Which pressure gives the wanted volume per atom for Sr4ScNbSe8 (C2/m)

For Sr4ScNbSe8 (C2/m), I need the pressure that brings the volume per atom to 27.40 Å³, within 0.10 Å³. The runs use PBE in SIESTA 5.4.2. My choice is limited to 0, 2, 4 and 6 GPa.

I start at 0 GPa. It gives 29.56 Å³. Current result: too high. Because pressure lowers the volume per atom, the next setting is 2 GPa. It gives 28.39 Å³. From a straight line through the last two runs: about 3.7 GPa. Next run at 4 GPa, the closest I can use. Result: 27.43 Å³. That meets the target of 27.40 Å³, and I end the search.